Matching a wanted elastic constant C12 within crystals of space group P-6m2 that contain carbon

There are 15 crystals of space group P-6m2 that contain carbon to choose from. We want an elastic constant C12 of 212.0 GPa, with a tolerance of 7.0 GPa. MACE 0.3.16 computes one candidate at a time with MACE-MPA-0.

Earlier calculations give the volume per atom of each candidate. The table lists these values.

| candidate | volume per atom (Å³) |
|---|---|
| Nb4WC2N3 | 10.94 |
| Zr3TaC4 | 14.61 |
| VMnC2 | 8.67 |
| Ti4AlAsC2 | 13.52 |
| Nb2W3C2N3 | 10.44 |
| ZrTa6SiC4 | 13.53 |
| HfTaAlC | 15.44 |
| TiTa8AlC6 | 12.86 |
| In2CO | 15.69 |
| Nb4MoC2N3 | 10.95 |
| HfTiWC | 15.00 |
| TaV3C4 | 11.43 |
| VW4C5 | 10.08 |
| HfTiCN | 11.15 |
| Ti4AlCdC2 | 14.48 |

Among crystals of space group P-6m2 that contain carbon, a larger volume per atom mostly goes with a lower elastic constant C12. Earlier results show this. We use it to pick the next candidate.

The first candidate is HfTiCN. Its elastic constant C12 comes out as 141.4 GPa.

This is too low. So a crystal with a smaller volume per atom comes next. That is VMnC2, with a volume per atom of 8.67 Å³. It gives 209.8 GPa.

This crystal is the one we were looking for. The search ends.